# Density of W2MoO9 (P4/mmm) as a function of pressure

The pressure required for W2MoO9 (P4/mmm) to have a density of 6.216 g/cm³, within a tolerance of 0.010 g/cm³, is found through a series of PBE calculations in VASP. Runs can be carried out at 0, 2.5, 5, 7.5 and 10 GPa, and at no other setting.

The first run, at 0 GPa, gives 5.988 g/cm³. It is known that pressure raises the density. As the result so far is too low, the search moves to 2.5 GPa, where the value is 6.054 g/cm³. Following a straight line through the two latest results leads to about 8.6 GPa. The nearest setting, 7.5 GPa, produces 6.178 g/cm³. By a linear estimate through the last two points, the target lies at about 9.0 GPa. The next run therefore uses 10 GPa and gives 6.237 g/cm³. The search ends without a setting that satisfies the tolerance. The results for 7.5 GPa and 10 GPa, adjacent among the available settings, bracket the target of 6.216 g/cm³ without falling within the tolerance of it. The closest result is 6.237 g/cm³, obtained with 10 GPa. A straight line between the two results meets the target near 9.1 GPa.